The question for Nb5C2N3 (R-3m) is this: at which pressure does its lattice parameter c come to 38.22 Å, within 0.03 Å? Calculations with PBEsol in SIESTA 5.4.2 will tell us. Here the choice is limited: a run can be performed at 0, 2, 4 and 8 GPa, and at no other setting.

The search opens with a run at 0 GPa, which gives 38.50 Å. We know that pressure usually shortens the lattice parameters. With the current value too high, this points us toward 2 GPa, and the run there gives 38.41 Å. By a linear estimate from the last two runs, the target should lie at about 6.2 GPa. The run at 8 GPa, the nearest setting available, gives 38.16 Å. The target now lies between the results at 2 GPa and 8 GPa, so we try 4 GPa, which lies between them. It gives 38.32 Å. The target of 38.22 Å falls between the results for 4 GPa and 8 GPa, two adjacent settings, and neither is close enough to count. We therefore report the closer one, 8 GPa, with 38.16 Å, and note that a linear estimate puts the target at about 6.5 GPa.